Among 11 crystals of space group R3m, I want the one whose minimum optical phonon frequency comes to 32.19 cm⁻¹ within 2.00 cm⁻¹. The minimum optical phonon frequency is calculated with PET-OMAD-S in UPET, candidate by candidate.

For each candidate the volume per atom is already known from earlier calculations, as follows.

```
candidate   volume per atom (Å³)
Al3Ga2AsN4                 12.69
MgSe                       26.15
ZrZnSb2                    30.59
TiMoN                      11.88
Ge7Sn3                     26.27
Ga2In3N5                   13.86
In4SbP3                    27.46
Ga2In3Sb4N                 27.95
GaBSb2                     22.77
CdSnAsN                    20.90
BBiAsP                     21.25
```

My choice follows earlier results for crystals of space group R3m, in which a larger volume per atom mostly came with a lower minimum optical phonon frequency. Run 1 is Ga2In3N5, giving 54.77 cm⁻¹. Too high. I switch to a larger volume per atom, choosing CdSnAsN at 20.90 Å³: 41.58 cm⁻¹. A straight line through the last two results puts the target at a volume per atom of about 25.91 Å³. Of the candidates left, MgSe is nearest (26.15 Å³), and it gives 36.71 cm⁻¹. The result is too high. Next is Ge7Sn3, with a volume per atom of 26.27 Å³, which is larger. It gives 31.85 cm⁻¹. This crystal meets the target of 32.19 cm⁻¹, and the search is over.